There are 12 crystals that contain iridium to choose from. We want one with a shortest interatomic distance of 2.24 Å, give or take 0.02 Å. Each candidate is calculated in turn with PBEsol in the unnamed plane-wave code.

One property is known from the start: the mean atomic mass. The table lists it for every candidate.

```
candidate    structure  mean atomic mass (u)
ZrIr2      cubic Laves                158.55
SrIr2      cubic Laves                157.35
Mo3Ir            Pm-3n                120.02
CuIr2S4         spinel                 82.32
ZrIr         CsCl type                141.72
GaIr         CsCl type                130.97
Nb3Ir            Pm-3n                117.73
IrP3              Im-3                 71.29
CaIrO3            Cmcm                 56.06
IrGe4           P3_121                 96.55
CaIr2      cubic Laves                141.51
IrGe              Pnma                132.43
```

Earlier results for crystals that contain iridium show a pattern. Those with a higher mean atomic mass mostly have a larger shortest interatomic distance. This guides the choice of the next candidate. ZrIr2 comes first. It gives 2.60 Å. Too high. IrGe4 has a lower mean atomic mass, namely 96.55 u, so it comes next. It gives 2.52 Å. The result is above the target. We turn to a crystal with a lower mean atomic mass: CaIrO3, at 56.06 u. Its result is 1.96 Å. A linear estimate puts the ideal mean atomic mass at about 76.31 u. Among those left, IrP3 is nearest with 71.29 u. It gives 2.25 Å. This is the crystal the search was looking for.